I search for the pressure that gives MnPtSn (half-Heusler) a density of 10.659 g/cm³ (tolerance 0.050 g/cm³), calculating with PBE in VASP. The settings available to me are 0, 3, 6 and 12 GPa, and no others.

The first setting I try is 0 GPa. Result: 10.230 g/cm³. Pressure raises the density. With the current value too low, that points me to 6 GPa, and the run there gives 10.760 g/cm³. The target is bracketed by 0 GPa and 6 GPa. Next run at 3 GPa: 10.503 g/cm³. Neither 3 GPa nor 6 GPa gets within the tolerance of the target, although 10.659 g/cm³ lies between their results and no setting lies between them. I record 6 GPa as closest, at 10.760 g/cm³. By linear interpolation, 10.659 g/cm³ would be reached at about 4.8 GPa.